**Controlling the in-plane stress of HfNb4C3 (P6_3/mmc) with the biaxial strain in the (0001) plane: a worked exercise**

We want the biaxial strain in the (0001) plane at which HfNb4C3 (P6_3/mmc) has an in-plane stress of 13.50 GPa. A deviation of up to 1.00 GPa is acceptable. The calculations use PBEsol in Quantum ESPRESSO 7.5. The allowed settings are -3, -1.5, +1.5 and +3 %, and no others.

At -3 %, the calculation gives -16.51 GPa.

Physics helps here: more stretching needs more tensile stress. The current value is too low. So we move to +1.5 %. Its result is 6.97 GPa.

From the last two points, a straight line predicts the target at roughly +2.8 %. We choose +3 %, which is closest. The result is 13.18 GPa.

This is within the tolerance. The search ends here.